Using r2SCAN in GPAW, we look for the biaxial strain in its plane at which CaCl2 (single layer) has an electron affinity of 2.190 eV, give or take 0.010 eV. The settings we can compute are limited to -1.2, 0, +1.2 and +2.4 %.

We start at +2.4 %, which gives 2.028 eV.
A first run at the outermost setting gave a value that was too low. The only way to go from there is toward the other end, so we tried +1.2 % next and got 2.109 eV.
Following a straight line through the last two runs, the target falls at about 0.0 %. So the next run is at 0 %, the nearest available setting, giving 2.190 eV.
This meets the target of 2.190 eV within the tolerance, so no further runs are needed.